To find the biaxial strain in the (001) plane that brings the band gap of Zr3HfO8 (P-4m2) to 4.367 eV (within 0.020 eV), a series of r2SCAN calculations was run in VASP 6.6.1. The crystal structures had been relaxed with PBEsol before these calculations. Runs are available only at 0, +0.75, +1.5 and +2.25 %.

First, at 0 %: 4.685 eV. Run one was made at the end of the range and returned too high a value. That leaves settings on one side only. +1.5 % comes next and gives 4.365 eV. This lies within tolerance of the target of 4.367 eV, and the search ends after two runs.